## Exercise: screening crystals that contain hydrogen by electronic permittivity

The task is to find, among 9 crystals that contain hydrogen, one whose electronic permittivity is 2.1 to within 0.1. Each candidate is calculated in turn with LDA in Quantum ESPRESSO. A relaxation with PBEsol preceded these calculations and provided the crystal structures.

For each candidate, the band gap is available from earlier calculations, as listed here.

```
candidate        band gap (eV)
LiH (rock salt)          2.587
RbH (rock salt)          2.487
CsHF2 (I4/mcm)           6.317
CsKH2F4 (I422)           6.197
CsH (rock salt)          1.881
KH (rock salt)           3.063
BaH2 (fluorite)          0.866
CsKHCl (P4mm)            2.585
BaH2 (P6_3/mmc)          1.513
```

Earlier calculations on crystals that contain hydrogen show that the electronic permittivity mostly decreases as the band gap increases. This rule, which we apply only to crystals that contain hydrogen, guides the choice.

1. For the first candidate, BaH2 (fluorite), we obtain an electronic permittivity of 4.1.
2. Too high. We therefore choose KH, whose band gap is larger (3.063 eV), and find 2.9.
3. Since the value is too high, we look for a larger band gap. CsKH2F4, at 6.197 eV, gives 2.1.

With 2.1, CsKH2F4 is close enough to 2.1. The search took three runs.